Target: a bulk modulus of 215 GPa (within 1 GPa) for ScN (rock salt). The share of Sc replaced by Al is varied and each setting is calculated with PBEsol in Quantum ESPRESSO. The answer is limited to the computed settings, which are 0, 25, 50, 75 and 100 %.

The first run, at 100 %, gives 263 GPa. Because the first run, at the end of the range, gave too high a value, all remaining candidates lie on one side. The next is 50 %, with a result of 226 GPa. By linear estimate from the last two runs, the target lies near 35 %. The run at 25 %, the closest setting available, gives 219 GPa. The last two results, joined by a straight line, point to about 11 %. At 0 %, the nearest setting, the result is 216 GPa. With 216 GPa at 0 %, the result is within tolerance, and the search ends after four runs.